The search covers 12 crystals of space group R3m that contain arsenic for a density of 6.459 g/cm³, within 0.070 g/cm³. Each candidate is run separately with PBEsol in the unnamed code.

The mean atomic mass of each candidate is already known:

```
candidate       mean atomic mass (u)
GaIn6As7                       91.65
BePbAs2                        91.51
ZnInAsSe                       83.52
Ga4SbAs4N                      71.43
Ga4BSb2As3                     75.80
Ga4In4Bi4SbAs3                120.04
Al4GaBiAs4                     68.63
ZnSnAsP                        72.50
AsP                            52.95
Ga3In4As7                      85.21
CaAl4As4Se                     52.67
Ga2In2Bi2SbAs                 122.97
```

For crystals of space group R3m that contain arsenic, earlier results suggest that the density is mostly higher where the mean atomic mass is higher, so the choice follows the mean atomic mass.

Starting with GaIn6As7, the calculated density is 5.551 g/cm³. To go up, the next choice is Ga4In4Bi4SbAs3, whose mean atomic mass of 120.04 u is higher. It gives 6.454 g/cm³. The result meets the target of 6.459 g/cm³, which ends the search with this crystal.